## Determination of the biaxial strain in its plane at which GaTe (single layer) attains a specified electron affinity

A value of the biaxial strain in its plane is sought for which GaTe (single layer) has an electron affinity of 3.62 eV, within 0.01 eV. The electron affinity is calculated with PBEsol using GPAW. Runs are limited to the following settings: -1, -0.5, 0, +0.5 and +1 %.

Starting at +0.5 %, the calculation yields 3.57 eV.

The value is below the target, and the direction of change is not yet known, so +1 % is tried next. It gives 3.62 eV. Agreement with the target within the tolerance is reached, and the search is closed, two runs having been made.